The pressure is sought at which C (diamond) has a mean nearest-neighbour distance of 1.5367 Å, to within 0.0006 Å. The mean nearest-neighbour distance is calculated with non-SCC DFTB using DFTB+. Runs can be performed at 0, 4, 8 and 12 GPa, and at no other setting.

Run 1 is made at 0 GPa and gives 1.5453 Å. It is known that pressure usually brings the atoms closer together. As the value was too high, the search moved to 8 GPa, and the result was 1.5371 Å. The result agrees with the target of 1.5367 Å within the tolerance, so no further runs were made.